Target: a volume per atom of 36.1 Å³ for CsPbBr3 (cubic perovskite), within 0.3 Å³. Calculations with PBEsol in VASP search over share of Br replaced by Cl. The search is limited to runs at 0, 16.7, 66.7, 83.3 and 100 %.

The first run, at 66.7 %, gives 37.1 Å³. Too high so far. With a single run the direction is unknown, so 16.7 % is tried next: 39.6 Å³.

The last two runs, joined by a straight line, point to about 87 %. 83.3 % is the closest available and gives 36.2 Å³. This is within tolerance of the target, 36.1 Å³, and the search ends after three runs.